This search goes through 10 point defects in crystals that contain aluminium, calculating the defect formation energy of each in turn with PBEsol in GPAW 26.7.0, until one reaches 3.514 eV within 0.100 eV. The maximum shift of a host atom of each candidate is known from earlier calculations, as listed below.

```
candidate   crystal structure                                             defect  max. shift of a host atom (Å)
Ti4AlAsC2               P-6m2                Al-on-As antisite, cell of 32 atoms                          0.066
Al2Se3                     Cc                  He interstitial, cell of 31 atoms                          0.218
Al2CuS4                     –  Al vacancy (4-fold site), sheet, cell of 27 atoms                          0.313
AlIn5P6                    Cm         In vacancy (site 2 of 5), cell of 23 atoms                          0.311
TiAl2Cu                P4/mmm                Al-on-Ti antisite, cell of 32 atoms                          0.131
AlAs                 wurtzite                  As interstitial, cell of 37 atoms                          1.403
Na3AlGeSe                Ima2         Na vacancy (6-fold site), cell of 23 atoms                          0.442
Al5As3P2                   Cm         As vacancy (site 1 of 3), cell of 29 atoms                          0.379
Al2GaAs3                 Imm2                  Li interstitial, cell of 31 atoms                          0.059
Cr3AlCl4O4                  –  Cr vacancy (6-fold site), sheet, cell of 23 atoms                          0.233
```

The choice is guided by earlier results for point defects in crystals that contain aluminium: where the maximum shift of a host atom is larger, the defect formation energy is mostly higher too.

1. A first calculation, for the Al vacancy in Al2CuS4, returns 2.815 eV.
2. Below target, so the search moves to a larger maximum shift of a host atom: the Na vacancy in Na3AlGeSe at 0.442 Å gives 1.116 eV.
3. The result for the Na vacancy in Na3AlGeSe moved away from the target, against the rule of thumb, so maximum shift of a host atom is not all that counts. The search goes on. Since the result falls short of the target, the As interstitial in AlAs follows, with a larger maximum shift of a host atom of 1.403 Å, and yields 3.545 eV.

The search ends here, after three runs: this crystal meets the target, 3.514 eV.